At what strain along [1-100] under uniaxial stress would the volume per atom of ZnCdTeSe (R3m) reach 27.91 Å³, within 0.01 Å³? Calculations with PBEsol in GPAW 26.7.0 were used to find out. Only a fixed set of settings was available for the simulations: 0, +0.5, +1 and +1.5 %.

The search began at +1.5 %, which gave 28.01 Å³. With the current value too high, the search drew on a basic fact: stretching a crystal usually gives it more volume. Following it, the next run was made at +1 % and gave 27.96 Å³.

A linear estimate from the last two runs put the target near +0.50 %, so the run was made at +0.5 %, the closest setting available. It gave 27.91 Å³. The value was within the tolerance of the target, which ended the search after three runs.